The aim is to find which of 11 films that contain magnesium has an ionisation energy of 4.58 eV, within 0.10 eV. The ionisation energy is calculated with PBEsol in Quantum ESPRESSO 7.5, one candidate at a time.

The band gap of each candidate is already known from earlier calculations and is listed in the table below.

| candidate | crystal structure | film | band gap (eV) |
|---|---|---|---|
| Mg3ZnO4(11-20) | R-3m | 4.5 Å | 0.7 |
| Mg3Zn2O5(100) | C2/m | 8.7 Å | 0.2 |
| MgSnO3(11-20) | R-3 | 10.6 Å | 1.4 |
| CaMgS2(11-20) | R-3m | 3.8 Å | 2.6 |
| Mg2AsI(11-20) | P3m1 | 6.2 Å | 0.8 |
| Mg2Si(111) | antifluorite | 18.3 Å | 0.3 |
| MgTaNbO6(100) | P-42_1m | 9.5 Å | 2.9 |
| Mg4CdO5(010) | Immm | 4.4 Å | 2.2 |
| Mg2ZnSnO4(110) | – | 8 Å, Sn at the surface | 1.9 |
| MgPbSeS(11-20) | R3m | 4.0 Å | 2.5 |
| MgS(001) | rock salt | 15.5 Å | 2.8 |

The search is guided by a trend seen in earlier results for films that contain magnesium, where a larger band gap mostly comes with a higher ionisation energy.

The search starts with CaMgS2(11-20). Its calculated ionisation energy is 5.08 eV.

The value is above the target. The next candidate therefore has a smaller band gap: Mg2ZnSnO4(110), at 1.9 eV, gives 4.64 eV.

This crystal is therefore the one that was looked for, and the search ends here.